We look for the biaxial strain in the (001) plane at which SiGe3O8 (Cmmm) has a band gap of 2.984 eV, within 0.010 eV. The runs use r2SCAN in GPAW. Admissible settings: 0, +0.5, +1 and +1.5 %. No intermediate values can be computed.

The search begins at 0 %, where the value is 3.063 eV. The first run used a setting at one end of the range, and its value was too high. Only settings on one side remain, so the next run uses +1 %. It gives 2.949 eV. A line through the last two points meets the target at about +0.69 %. The run at +0.5 %, the nearest setting, yields 3.004 eV. The search ends without a match. The neighbouring settings +0.5 % and +1 % give results on either side of 2.984 eV, and both lie outside the tolerance. The nearer of the two is +0.5 % (3.004 eV). Linear interpolation places the target at about +0.68 %.

The complete sequence of runs is given in the following table.

\begin{tabular}{lr}
\hline
strain (\%) & band gap (eV) \\
\hline
0 & 3.063 \\
1 & 2.949 \\
0.5 & 3.004 \\
\hline
\end{tabular}